Electron affinity of LiTaO3 (R-3) as a function of thickness of a film with (0001) faces

The thickness of a film with (0001) faces is sought at which the electron affinity of LiTaO3 (R-3) comes to 2.33 eV, to within 0.01 eV. Runs use PBEsol with SIESTA 5.4.2. The geometries were relaxed with PBE prior to these calculations. The entries for this crystal cover 4.8, 9.7, 14.5 and 19.3 Å and no other settings.

First run: 14.5 Å, giving 2.36 eV. Since the result exceeds the target and a single run cannot show the direction, 19.3 Å is tried next. The result is 2.38 eV.

Wrong direction: the next run is at 9.7 Å, on the other side, giving 2.33 eV. This value is close enough to 2.33 eV, so no further runs are needed. Total: three runs.